For AlInAsP (P3m1), the lattice parameter a should be 4.15 Å, within 0.01 Å. Which share of P replaced by Sb gives this? PBEsol calculations in the unnamed plane-wave code are used to find out. Runs are possible only at 0, 33.3, 66.7 and 100 %.

We begin at 0 % and get 4.06 Å. Run one used an end setting and came out too low. That leaves settings on one side only. Next is 66.7 %, which gives 4.23 Å. From the last two runs, a straight line puts the target at about 35 %. The nearest setting is 33.3 %. There we get 4.14 Å. This meets the target 4.15 Å. No further runs are needed.